**Finding the pressure that gives NbO2 (rutile) the wanted density**

We look for the pressure at which NbO2 (rutile) has a density of 6.01 g/cm³, within 0.01 g/cm³, and run PBEsol calculations in VASP to find it. We can run the calculations only at 0, 3, 6, 9 and 12 GPa.

We begin with 6 GPa, which gives 6.08 g/cm³. So far the result is too high. We know that pressure raises the density, so the next run uses 0 GPa and gives 5.94 g/cm³.

Fitting a straight line to the last two runs puts the target near 3.0 GPa. We take 3 GPa, the closest setting, which yields 6.01 g/cm³. The result falls within the tolerance, and we stop after three runs.